At which share of Sn replaced by Ge does the band gap of SrCaSn (Pnma) come to 0.410 eV, within 0.008 eV? This is found out here by a series of calculations with RPBE+D3, carried out in VASP. For the relaxation of the crystal structures, which was done before these calculations, PBEsol had been used. For this question, the settings at which runs can be carried out are 0, 25, 50, 75 and 100 %, and no others.

A value of 0.363 eV is found in the first run, which is made at 50 %. Since the value is too low and the right direction is not yet known, a second run is made at 0 %. This gives 0.287 eV.

The next setting is found with a straight line through the last two runs, which meets the target at about 81 %. At 75 %, the nearest setting available, a value of 0.408 eV is obtained. The target is therefore met within the tolerance, and the search ends here after three runs.